The task was to determine the pressure that brings the lattice parameter a of Pt (fcc) to 3.880 Å within 0.002 Å. I used SCAN in GPAW for this. Only the settings 0, 3, 6 and 12 GPa can be run, and no values in between.

The first run, at 0 GPa, gave 3.907 Å.

With the result too high, I relied on the fact that pressure usually shortens the lattice parameters. That points towards 3 GPa, which gave 3.894 Å.

The last two runs, joined by a straight line, suggest about 6.2 GPa. At 6 GPa, the nearest setting available, the result was 3.881 Å.

With this result the target is met within the tolerance, after three runs.

For completeness, the table below gives every run, in the order in which it was carried out.

\begin{tabular}{lr}
\hline
pressure (GPa) & a (Å) \\
\hline
0 & 3.907 \\
3 & 3.894 \\
6 & 3.881 \\
\hline
\end{tabular}